We want to know at what biaxial strain in the (0001) plane the volume per atom of Li2TaNbO6 (R3) comes to 10.09 Å³, give or take 0.02 Å³. To find out, we run LDA in VASP 6.6.1. The settings we are able to run are -1.6, -0.8, 0, +0.8 and +1.6 %, and no others.

Starting at +0.8 %, we obtain 10.30 Å³. A value that is too high has to be corrected, and because stretching a crystal usually gives it more volume, the correction means going to −0.8 %. That run gives 10.08 Å³. The result lies within the tolerance, which completes the search.